Searching crystals that contain sulfur for a chosen density

Our target is a density of 4.1 g/cm³, with a tolerance of 0.1 g/cm³, somewhere among 16 crystals that contain sulfur. We calculate the candidates one by one with LDA in GPAW.

The table below lists the mean atomic mass of each candidate, which is already known.

| candidate | structure | mean atomic mass (u) |
|---|---|---|
| Cd3HgTe3S | Ima2 | 119.1 |
| GaInS2 | R3m | 62.2 |
| Ga2TeS | P4/mmm | 74.8 |
| PbSnS2 | R-3m | 97.5 |
| GeSeS | Cc | 61.2 |
| ZnBeS2 | R3m | 34.6 |
| ZnGa2Se2S2 | Cmm2 | 61.0 |
| AuCSN | P6_3mc | 63.8 |
| MoSeS | P6_3mc | 69.0 |
| GaS | P6_3mc | 50.9 |
| Mg2GaAgS4 | I-42m | 44.3 |
| GaInS2 | P-6m2 | 62.2 |
| KBiS2 | R-3m | 78.0 |
| BeSO4 | I-4 | 17.5 |
| YInAg2S4 | I-4 | 68.5 |
| WS2 | P6_3/mmc | 82.7 |

In earlier results for crystals that contain sulfur, the density has mostly been higher where the mean atomic mass is higher, so the mean atomic mass serves as a guide for picking candidates.

The search begins with Mg2GaAgS4, whose density is 3.5 g/cm³.

The result is below the target. We move to a crystal with a higher mean atomic mass, GaS at 50.9 u, and obtain 4.1 g/cm³.

This crystal therefore meets the target of 4.1 g/cm³, and the search is complete after two runs.